This section determines the biaxial strain in the (0001) plane at which WSe2 (P6_3/mmc) has a minimum direct gap of 1.632 eV, to within 0.009 eV, using PBE calculations in GPAW. All structures had first been relaxed using PBE+D3(BJ). Only a fixed set of settings could be run, namely -0.5, 0, +0.5 and +1 %.

At +0.5 %, the first calculation yielded 1.499 eV. The value was too low. Since one run alone does not indicate the direction, a second run followed at -0.5 %, giving 1.626 eV. With this value inside the tolerance, I ended the search, having made two runs.